Film height of BiSbSe3 (single layer) as a function of biaxial strain in its plane

Question: at which biaxial strain in its plane does the film height of BiSbSe3 (single layer) reach 7.052 Å, within 0.010 Å? The answer is obtained from PBE calculations in VASP. Calculations are available only at -1.2, 0, +1.2 and +2.4 %.

An initial calculation at 0 % gives 6.976 Å. This is too low. The direction of the dependence is not yet known, so a second run is made at +1.2 %. It gives 6.890 Å. A straight line through the last two results puts the target near −1.1 %. At −1.2 %, the nearest setting available, the value is 7.058 Å. The target is reached at −1.2 % (7.058 Å) in three runs.

The table below gives every run in chronological order.

```
strain (%)  height (Å)
0                6.976
1.2              6.890
−1.2             7.058
```